### Selecting one of the films that contain vanadium by its electron affinity

The target is an electron affinity of 4.48 eV with a tolerance of 0.10 eV, among 15 films that contain vanadium. Calculations use r2SCAN in the unnamed code, one candidate at a time.

From earlier calculations, the candidates have the following mean nearest-neighbour distances:

| candidate | crystal structure | film | mean nearest-neighbour distance (Å) |
|---|---|---|---|
| VSbO4(100) | I-4m2 | 3.9 Å | 1.7941 |
| VTlO3(010) | Pbcm | 21.9 Å | 1.9022 |
| TaVO5(100) | Pmn2_1 | 3.8 Å | 1.7508 |
| VTl2CS(11-20) | P-6m2 | 3.5 Å | 2.2903 |
| YVO4(101) | I4_1/a | 9.1 Å | 1.7977 |
| V2Mn2O7(010) | C2/m | 8.5 Å | 1.7686 |
| Ca2VN3(001) | C2/c | 11.5 Å | 1.9732 |
| HfVO4(010) | Cmmm | 6.6 Å | 1.9048 |
| Mg2V2O7(110) | C2/m | 15.1 Å | 1.7661 |
| LuVO4(110) | I4_1/amd | 10.0 Å | 1.7902 |
| V2O5(100) | Pmmn | 7.1 Å | 1.6619 |
| VCoSi(110) | half-Heusler | 15.3 Å | 2.2872 |
| Mg4VO5(001) | I4/m | 4.2 Å | 2.0846 |
| Nb3VC2(11-20) | P3m1 | 9.3 Å | 2.0806 |
| NbVO5(010) | Cm | 7.4 Å | 1.7263 |

Among films that contain vanadium, a larger mean nearest-neighbour distance has mostly gone with a smaller electron affinity in earlier results, and the search uses this. We begin with TaVO5(100). Its electron affinity comes out as 4.62 eV. The last result is above the target, so V2Mn2O7(010) follows, whose mean nearest-neighbour distance of 1.7686 Å is larger. It yields 4.41 eV. That matches the target of 4.48 eV, and the search among the crystals stops here.